### Searching crystals that contain gold for a given Debye temperature

Which of these 11 crystals that contain gold has a Debye temperature of 342.0 K? We accept anything within 8.0 K and check candidates one by one with PBEsol calculations in the unnamed plane-wave code.

From earlier calculations, we already know the volume per atom of each candidate:

```
candidate      structure  volume per atom (Å³)
AlGa2Au3O6          C2/m                  11.7
ZnGaAu      half-Heusler                  18.2
Ag3Au         Cu3Au type                  16.7
InCuAu2            P-6m2                  17.0
InAuPd2            P-3m1                  16.7
Sr2Au2AsP          P-6m2                  23.3
Sc2Au2GeSn         P-4m2                  21.0
MnAlNiAu            Pmmm                  13.3
CaAu2Sn2            C2/m                  24.0
Ag2AuSn            P-3m1                  18.8
Cs4Ag3AuO4          Fmm2                  26.2
```

Earlier results for crystals that contain gold show that those with a larger volume per atom mostly have a lower Debye temperature, and we use this to guide the choice. Starting with Sr2Au2AsP, the Debye temperature is 257.2 K. With the value below the target, Ag2AuSn is tried next for its smaller volume per atom of 18.8 Å³. The result is 175.4 K. With Ag2AuSn we actually got further from the target, which the rule of thumb didn't predict. Clearly the volume per atom doesn't decide everything. As the result falls short of the target, AlGa2Au3O6, with a smaller volume per atom of 11.7 Å³, is calculated next and gives 371.0 K. Linearly, the last two results point to a volume per atom near 12.8 Å³. The closest candidate still open is MnAlNiAu at 13.3 Å³, which gives 341.6 K. This is the crystal we were looking for, so the search ends here.